Search for a target formation energy among crystals that contain gallium

The question is which of 12 crystals that contain gallium has a formation energy of -0.5202 eV/atom, within 0.0600 eV/atom. The formation energy is calculated for one candidate at a time with PBEsol in the unnamed plane-wave code. Earlier calculations provide the mean nearest-neighbour distance for every candidate. These values are given in the following table.

<table>
<tr><th>candidate</th><th>mean nearest-neighbour distance (Å)</th></tr>
<tr><td>GaInP2 (R-3m)</td><td>2.599</td></tr>
<tr><td>Sc2Ga2InN5 (C2/m)</td><td>2.156</td></tr>
<tr><td>Sc3AlGaN5 (Cm)</td><td>2.122</td></tr>
<tr><td>Sc2Al3GaN6 (C2/m)</td><td>2.071</td></tr>
<tr><td>Al4GaIn3 (Pm)</td><td>2.858</td></tr>
<tr><td>Al5GaAs3N3 (P3m1)</td><td>2.066</td></tr>
<tr><td>GaAg2BSeS3 (P1)</td><td>2.133</td></tr>
<tr><td>ThGaSi (I-4m2)</td><td>2.648</td></tr>
<tr><td>Be3Ga (P-6m2)</td><td>2.296</td></tr>
<tr><td>GdGaO3 (R3c)</td><td>2.012</td></tr>
<tr><td>TaGaN2 (P3m1)</td><td>1.980</td></tr>
<tr><td>Ga6Sb5P (Cm)</td><td>2.546</td></tr>
</table>

In earlier results for crystals that contain gallium, the formation energies and mean nearest-neighbour distances mostly rise together: a larger mean nearest-neighbour distance goes with a higher formation energy. The search draws on this. For Be3Ga, the first candidate, the result is 0.3419 eV/atom. Since the value exceeds the target, the next candidate should have a smaller mean nearest-neighbour distance. The calculation for TaGaN2, whose mean nearest-neighbour distance is 1.980 Å, gives -0.5269 eV/atom. The crystal thus meets the target of -0.5202 eV/atom, and the search concludes.